Finding a suitable volume per atom among crystals of space group P-3m1 that contain bromine

We ask which of 8 crystals of space group P-3m1 that contain bromine has a volume per atom of 41.572 Å³, within 0.800 Å³. The volume per atom is calculated with r2SCAN in the unnamed plane-wave code, one candidate at a time.

Each candidate's mean atomic mass, known beforehand, appears in the table below.

| candidate | mean atomic mass (u) |
|---|---|
| Cs3Bi2Br9 | 109.7 |
| Cs3Sn2PbBr9 | 104.2 |
| Li2BrCl | 32.3 |
| Cs3SnPb2Br9 | 110.1 |
| Cs2V2I3Br3 | 98.8 |
| Cu3IBr2 | 79.6 |
| Ag3IBr2 | 101.7 |
| Ag3Br2Cl | 86.5 |

Among crystals of space group P-3m1 that contain bromine, a higher mean atomic mass has mostly gone together with a larger volume per atom in earlier results, and the search makes use of this. A first calculation on Cs2V2I3Br3 yields 37.114 Å³. This is too low, so a crystal with a higher mean atomic mass is chosen next: Cs3Bi2Br9, with a mean atomic mass of 109.7 u. It gives 39.697 Å³. As the value is too low, the next candidate should have a higher mean atomic mass. For Cs3SnPb2Br9, with 110.1 u, the calculation gives 41.086 Å³. That crystal meets the target within the tolerance, so the search concludes here, having taken three runs.